**Selecting from crystals of space group R-3m by mean nearest-neighbour distance**

Using vdW-DF-cx in SIESTA 5.4.2, we calculate the mean nearest-neighbour distance of 13 crystals of space group R-3m one at a time until we find one that reaches 1.90 Å within 0.04 Å.

As a guide, the following table gives the known mean atomic mass of each candidate.

\begin{tabular}{lr}
\hline
candidate & mean atomic mass (u) \\
\hline
Hf3RuN4 & 87 \\
InCuO2 & 53 \\
GeBi2P2I2 & 115 \\
Zr2HfTi2N5 & 53 \\
Lu4Ag2AuRu & 152 \\
Sb2Se3 & 96 \\
AlCuO2 & 31 \\
K2PbBi3 & 152 \\
GeBi2Te4 & 143 \\
MnCl2 & 42 \\
PdCl2 & 59 \\
LiBiSe2 & 93 \\
Ge5Te2S3 & 71 \\
\hline
\end{tabular}

Among crystals of space group R-3m, a higher mean atomic mass has mostly gone together with a larger mean nearest-neighbour distance in earlier results. We use this trend to decide which candidate to try next. Beginning with MnCl2, we find a mean nearest-neighbour distance of 2.53 Å. This is too high, so a crystal with a lower mean atomic mass is chosen next: AlCuO2, with a mean atomic mass of 31 u. It gives 1.88 Å. The result lies close enough to the target of 1.90 Å, and this crystal is therefore the one sought.